Sought here is the share of Te replaced by Se that gives BiSb3Te6 (single layer) an electron affinity of 4.52 eV within 0.07 eV. The values come from HSE06 in VASP 6.6.1. Structures used here were relaxed beforehand with PBEsol. Sampling is restricted to 0, 33.3, 50, 83.3 and 100 %, with nothing in between.

A first calculation at 100 % returns 4.77 eV. Too high: that was the outcome of the first run, made at the end of the available range. With the search now confined to one side, 50 % is tried next and gives 4.64 eV.

By a linear estimate, the target lies at about 4 %. Running at the nearest setting, 0 %, yields 4.19 eV. From the last two results, a straight line suggests roughly 37 %. The nearest choice is 33.3 %, which gives 4.31 eV. Neither 33.3 % nor 50 % hits the target of 4.52 eV within the tolerance, although the two neighbouring settings bracket it. With 4.64 eV, 50 % comes closest. On a straight line between their results, the target falls at about 44 %.